I search 13 films that contain cadmium for an electron affinity of 4.177 eV, allowing 0.040 eV. One candidate at a time, I compute the electron affinity with PBEsol in VASP. I start from the mean nearest-neighbour distances found in earlier calculations, listed here for each candidate.

| candidate | crystal structure | film | mean nearest-neighbour distance (Å) |
|---|---|---|---|
| CdPbSeS(11-20) | R3m | 4.0 Å | 2.5770 |
| MnCdTe2(11-20) | P3m1 | 4.5 Å | 2.6723 |
| MgCd3Te2S2(11-20) | R3m | 8.7 Å | 2.5663 |
| ZnCd4Te5(11-20) | R3m | 6.8 Å | 2.7192 |
| MgCd2S3(010) | Imm2 | 12.2 Å | 2.4540 |
| KCdSb(100) | P4/nmm | 9.6 Å | 3.0637 |
| ZnCdSeS(010) | Pmc2_1 | 14.1 Å | 2.4028 |
| HgCdTe2(11-20) | R3m | 6.9 Å | 2.7727 |
| MgZnCdO3(11-20) | P3m1 | 8.3 Å | 1.9597 |
| Cd5TeSe2S2(100) | I-4m2 | 6.5 Å | 2.5630 |
| Cd2HgS3(11-20) | P3m1 | 8.3 Å | 2.4730 |
| MgCd4Se4S(100) | Imm2 | 6.4 Å | 2.5435 |
| Cd3Hg2Ge5N10(11-20) | – | 8 Å, Hg at the surface | 1.9062 |

I choose using a trend from earlier results for films that contain cadmium: where the mean nearest-neighbour distance is larger, the electron affinity is mostly smaller.

First I calculate Cd2HgS3(11-20): 4.544 eV.

The value is too high, so the next candidate is MnCdTe2(11-20), with a larger mean nearest-neighbour distance of 2.6723 Å. It yields 4.198 eV.

With this I have found the crystal for the target of 4.177 eV after two runs.